Calculations with MACE-MPA-0 (MACE 0.3.16) are used to find the strain along [100] under uniaxial stress that brings the volume per atom of Ca6SiGeO2 (Imm2) to 21.909 Å³, within 0.020 Å³. Calculations are available only at the following settings: 0, +0.8, +1.6 and +2.4 %.

Starting at 0 %, the calculation returns 21.635 Å³. The result so far is too low. Given that stretching a crystal usually gives it more volume, +0.8 % is chosen next and yields 21.741 Å³. Taking the last two results as linear gives about +2.07 % for the target. The nearest available setting is +2.4 %, with 21.954 Å³. The target lies between the results at +0.8 % and +2.4 %. The intermediate setting +1.6 % gives 21.848 Å³. No setting meets the tolerance. The target of 21.909 Å³ lies between the results for +1.6 % and +2.4 %, which are neighbouring settings, but neither result is close enough. The closest is +2.4 %, at 21.954 Å³. Linear interpolation between the two places the target at about +2.06 %.